Choosing the strain along [001] under uniaxial stress that gives ScTaPd6 (P4/mmm) a target volume per atom

For ScTaPd6 (P4/mmm), we look for the strain along [001] under uniaxial stress at which the volume per atom comes to 15.24 Å³, allowing a deviation of 0.02 Å³. Each run uses PBEsol in VASP. Calculations are available only at the following settings: 0, +1.5, +3 and +4.5 %.

To start, we try 0 %, which gives 15.11 Å³.

So far the result is too low. We know that stretching a crystal usually gives it more volume. Following that, the next run uses +3 % and yields 15.28 Å³.

The results at 0 % and +3 % bracket the target. At +1.5 %, in between, we obtain 15.19 Å³.

Between the neighbouring settings +1.5 % and +3 % lies the target, 15.24 Å³, but neither result is within the tolerance. The search therefore ends without a match. The closest is +3 %, giving 15.28 Å³. Interpolating in a straight line gives about +2.3 %.